We seek the share of Pd replaced by Ru at which the volume per atom of Ni2Pd3PtSi3 (Amm2) reaches 12.90 Å³ within 0.03 Å³, using calculations with PBE in CP2K. Computations were restricted to 0, 33.3, 66.7 and 100 %.

The first run, at 33.3 %, gives 13.41 Å³.

This exceeds the target, and a single point does not show which way to move. A run at 100 % gives 12.89 Å³.

The result matches the target of 12.90 Å³ within tolerance, and no further runs are needed.

Between the runs, interpolation gives about 98.7 % for exactly 12.90 Å³.